# Biaxial strain in the (11-20) plane as a means to set the density of Fe2CoNi (P-6m2)

The question is at which biaxial strain in the (11-20) plane the density of Fe2CoNi (P-6m2) reaches 8.89 g/cm³, within 0.02 g/cm³. Calculations with PBEsol in VASP 6.6.1 answer it. The available runs are limited to -1, 0, +1 and +2 %.

At 0 %, the first run gives 9.00 g/cm³.

The next run uses +2 % and gives 8.80 g/cm³. This choice follows from the last result, which was too high, and from the fact that stretching a crystal usually lowers its density.

A straight line through the last two points crosses the target at about +1.1 %. The run at +1 %, the nearest setting, gives 8.90 g/cm³.

The result is close enough to the target. The search took three runs.